The question here is which biaxial strain in the (001) plane brings the volume per atom of Fe3Co4Ni5 (Pmm2) to 10.686 Å³, with a tolerance of 0.006 Å³. The runs were done with PBEsol in VASP. Keep in mind that runs can be done only at 0, +0.5, +1 and +1.5 %.

We start at 0 % and obtain 10.560 Å³. The value so far is too low. Since stretching a crystal usually gives it more volume, the next run uses +1 %, which gives 10.644 Å³. A straight line through the last two runs reaches the target at about +1.50 %. The nearest available setting is +1.5 %, which gives 10.684 Å³. This meets the target of 10.686 Å³ within the tolerance, so no further runs are needed. In total the search took three runs.